Among 10 crystals that contain aluminium, we are looking for one whose band gap is 1.860 eV, to within 0.100 eV. Each candidate is calculated in turn with PBE+U in Quantum ESPRESSO. Before these calculations, all structures were relaxed with PBEsol.

The table below lists the mean atomic mass of each candidate, which is already known.

```
candidate	structure	mean atomic mass (u)
AlGaAg2O4	P-3m1	47.06
ScZnAlO4	R3m	28.76
AlGaCu2O4	P-3m1	35.97
Na2AlGaO4	P-3m1	25.84
TaNbAl2O8	Imm2	37.98
Al2CuAgSe4	I-4	67.66
AlGaIn2O4	P-3m1	48.79
Zn3AlInO6	R3m	39.45
AlFeBi2O6	R3	59.68
MgZnAl4O8	F-43m	23.26
```

Earlier results for crystals that contain aluminium show that those with a higher mean atomic mass mostly have a smaller band gap. We use this to guide the choice among the candidates. The search opens with AlGaAg2O4, whose calculated band gap is 1.150 eV. That is too low, so next we take a crystal with a lower mean atomic mass: Zn3AlInO6, whose mean atomic mass is 39.45 u. It gives 1.840 eV. This is the crystal that meets the target, found after two runs.